The task is to pick, from 10 crystals of space group Immm, a crystal whose density is 20.9 g/cm³, within 0.2 g/cm³. The density is computed with r2SCAN in VASP, one candidate after another.

Here is the mean atomic mass of every candidate, which is already available.

```
candidate  mean atomic mass (u)
Br                           80
Rb2BiSb2                    125
Sc2Al                        39
CuSb                         93
La2FeCo2C                    77
YbB                          92
YSe2                         82
Pt                          195
SnO3                         42
CeO2                         57
```

Earlier results show that, for crystals of space group Immm, those with a higher mean atomic mass mostly have a higher density. The choice of candidates follows this.

1. For the first calculation I took Br. The result is 4.2 g/cm³.
2. That falls short, so the next candidate is Pt, with a higher mean atomic mass of 195 u. Its result is 20.9 g/cm³.

That is within tolerance, so this crystal is the answer to the search.